Finding the biaxial strain in the (0001) plane that gives TiFeBi2O6 (R-3) a chosen volume per atom

Which biaxial strain in the (0001) plane gives TiFeBi2O6 (R-3) a volume per atom of 12.652 Å³, within 0.050 Å³? Runs with PET-OMat-S in UPET settle it. Runs are possible only at the following settings: -3, -1.5, 0, +1.5 and +3 %.

A run at 0 % yields 13.034 Å³.

The value so far is too high. Since stretching a crystal usually gives it more volume, the next setting is -1.5 %. It gives 12.789 Å³.

A linear estimate from the last two runs puts the target near -2.3 %. The closest setting, -3 %, gives 12.563 Å³.

No setting meets the target. -3 % and -1.5 % are neighbours, and the target lies between their results, but neither is within the tolerance. The closest is -3 %, with 12.563 Å³. A straight line between the two results reaches 12.652 Å³ at about -2.4 %.